Among 9 crystals that contain germanium, the aim was a band gap of 1.345 eV to within 0.100 eV. Each candidate was calculated in turn with vdW-DF-C09 in SIESTA 5.4.2.

The volume per atom of each candidate was known from earlier calculations:

```
candidate           volume per atom (Å³)
Zr2Ge2SnC (P3m1)                  21.466
Ge2Sb2Te4S (R3m)                  29.022
Si4GeC5 (I-4m2)                   10.872
ZrTiGe2 (Cmmm)                    17.384
Pd3PtIr2Ge3 (Pm)                  15.114
Si3Ge3N8 (Pm)                     11.609
SiGe (zinc blende)                21.876
Si3GeO8 (C2/m)                     8.370
Hf2SiGeO8 (C2/m)                  10.675
```

The choice was guided by earlier results for crystals that contain germanium: a larger volume per atom mostly went with a smaller band gap. We started with ZrTiGe2, which gave 0.000 eV. The value fell short of the target, so we moved to a smaller volume per atom and took Si4GeC5 (10.872 Å³), which gave 1.331 eV. It met the target of 1.345 eV, so no further crystals were examined.